**Selection among crystals of space group Cm by minimum direct gap**

The task is to find, among 14 crystals of space group Cm, one with a minimum direct gap within 0.10 eV of 2.38 eV. Each candidate requires a separate r2SCAN calculation in VASP.

For each candidate, the volume per atom is available from earlier calculations. The values are these:

```
candidate    volume per atom (Å³)
GaIn2AsP2                    24.7
Zn3CdO4                      12.9
Ga4As3F3                     18.6
Cu2HgSiTe3S                  25.7
LuScTa2O8                    14.3
YScIn2N4                     12.9
YGaIn4N6                     15.3
Ge3Sb2Te3S3                  28.4
Ga4N3F3                      11.1
TiSn3Se4S4                   24.7
Si5Ge5Sn2                    23.4
LaNb2AlO8                    14.5
Sc2Al3InN6                   10.2
Zn4Te3S                      26.2
```

In earlier results for crystals of space group Cm, the minimum direct gap mostly falls as the volume per atom rises: a larger volume per atom goes with a smaller minimum direct gap. The candidates are chosen accordingly.

Calculation begins with Cu2HgSiTe3S, which gives 0.37 eV.

Since the value lies below the target, YGaIn4N6 is chosen for its smaller volume per atom of 15.3 Å³. It yields 0.99 eV.

The value is below the target, which calls for a smaller volume per atom. Sc2Al3InN6, at 10.2 Å³, gives 2.45 eV.

This is the crystal sought. The search is complete after three runs.